### Finding the thickness of a hydrogen-capped film with (111) faces at which C (diamond) reaches a wanted band gap

Using GPAW 26.7.0 with PBE0@PBE, we search for the thickness of a hydrogen-capped film with (111) faces at which the band gap of C (diamond) equals 3.88 eV, allowing 0.02 eV. The crystal structures were relaxed beforehand with PBE. Runs can be performed at 4.1, 10.3, 16.5 and 22.7 Å, but not at any intermediate setting.

A first run at 10.3 Å gives 4.06 eV. That is above the target. A second run, at 22.7 Å, gives 3.83 eV and shows the direction. The results at 10.3 Å and 22.7 Å bracket the target. At 16.5 Å, between the two, we obtain 3.89 eV. This matches the target of 3.88 eV within the tolerance, so the search ends.